# Which of the films that contain selenium has the electron affinity we want

Here we have 12 films that contain selenium, and we want the one whose electron affinity is 4.2 eV, give or take 0.1 eV. The electron affinity of each candidate gets calculated with PBE in VASP 6.6.1, one after the other. So we start from what earlier calculations give for the band gap of each candidate:

| candidate | crystal structure | film | band gap (eV) |
|---|---|---|---|
| Cd5Se2S3(11-20) | R3m | 8.5 Å | 1.528 |
| Ca3Se2S(11-20) | P-6m2 | 8.2 Å | 2.334 |
| Ge3TeSeS(010) | Cm | 10.0 Å | 0.734 |
| MgSe(110) | rock salt | 7.8 Å | 1.298 |
| BeSe(11-20) | – | 11 Å, Se at the surface | 3.125 |
| ZnCd2SeS2(11-20) | P3m1 | 4.1 Å | 2.187 |
| CdPbSeS(10-10) | P6_3mc | 7.1 Å | 1.582 |
| Pb6Te2SeS3(100) | C2/m | 13.2 Å | 0.953 |
| MgCdSe2(10-10) | P6_3mc | 11.2 Å | 1.193 |
| Te5Se(100) | C2 | 11.7 Å | 0.548 |
| NaBiSeS(11-20) | R3m | 8.3 Å | 1.748 |
| Y2SeO2(11-20) | P-3m1 | 5.8 Å | 1.753 |

Here is what guides the choice: among films that contain selenium, a larger band gap mostly goes with a smaller electron affinity, going by earlier results. The first candidate is Te5Se(100), and it gives 4.6 eV. The result exceeds the target, and the search turns to a larger band gap. The choice is Ge3TeSeS(010), at 0.734 eV, which yields 4.2 eV. So the search is over, since this crystal is the one being looked for.